Among 11 crystals of space group I-42m, we want one whose elastic constant C13 comes to 38.9 GPa, within 1.0 GPa. Calculations run one candidate at a time with PET-MAD-S 1.6 in UPET.

Below is the mean nearest-neighbour distance of each candidate, as found in earlier calculations.

| candidate | mean nearest-neighbour distance (Å) |
|---|---|
| Cu2AgPSe4 | 2.3495 |
| Cu2AgSbSe4 | 2.4581 |
| Cu3AsS4 | 2.2722 |
| Cu2HgPbS4 | 2.3716 |
| Li2HgPbTe4 | 2.7596 |
| LiAlCd2Se4 | 2.4840 |
| ScAlIn2N4 | 2.0010 |
| Cu2AgAsSe4 | 2.4303 |
| Zn4Te3Se | 2.5423 |
| Si7Ge | 2.3617 |
| MgZn3Se4 | 2.4696 |

Earlier results for crystals of space group I-42m show that those with a larger mean nearest-neighbour distance mostly have a lower elastic constant C13, which helps choose where to look next.

1. The first candidate is Cu3AsS4, and its elastic constant C13 comes out as 66.9 GPa.
2. The value lies above the target, and MgZn3Se4, whose mean nearest-neighbour distance of 2.4696 Å is larger, is tried next. The result is 46.2 GPa.
3. From a straight line through the last two results, the target lies at a mean nearest-neighbour distance of about 2.5392 Å. The best match left is Zn4Te3Se, with 2.5423 Å, and it gives 38.9 GPa.

So this is the one, and no further candidates need checking.